To find which of 12 crystals of space group P-3m1 reaches a Fermi velocity of 10.2 ×10⁵ m/s within 0.3 ×10⁵ m/s, the candidates are calculated one by one with PBE in Elk 10.4.9. All calculations start from structures relaxed earlier with PBEsol. Already known for all candidates, the mean atomic mass is collected in the table below.

| candidate | mean atomic mass (u) |
|---|---|
| HfNbC2 | 73.9 |
| VMoC2 | 42.7 |
| In2CuAg | 100.3 |
| TiAl2 | 33.9 |
| CuAgGe2 | 79.2 |
| TiMoC2 | 42.0 |
| Sc2C | 34.0 |
| TiNbC2 | 41.2 |
| CoCuSn2 | 90.0 |
| CuAgSn2 | 102.2 |
| HfMoC2 | 74.6 |
| ZrNbC2 | 52.0 |

Among crystals of space group P-3m1, a higher mean atomic mass has mostly gone with a higher Fermi velocity in earlier results, and the choice of candidates follows this.

For CuAgSn2, the first candidate, the Fermi velocity comes out as 10.7 ×10⁵ m/s.

The result is too high, so the next candidate should have a lower mean atomic mass: In2CuAg, at 100.3 u, which gives 10.4 ×10⁵ m/s.

The tolerance is satisfied, which identifies this crystal as the one the search was looking for.